## Search for the strain along [001] under uniaxial stress that gives GaAlN2 (P4/mmm) a target minimum direct gap

For GaAlN2 (P4/mmm), the strain along [001] under uniaxial stress is varied until the minimum direct gap equals 2.72 eV within 0.01 eV. All runs use r2SCAN in VASP 6.6.1. No settings other than -3, -2, -1 and 0 % are available for runs.

The search begins at -1 %, which gives 2.85 eV. This is too high. With one run, the direction is not yet known, so a second run is made at 0 %, giving 2.90 eV. The last two runs, joined by a straight line, point to about -3.6 %. At -3 %, the nearest available, 2.72 eV is obtained. With this, the target of 2.72 eV is matched within the tolerance. The search ends here.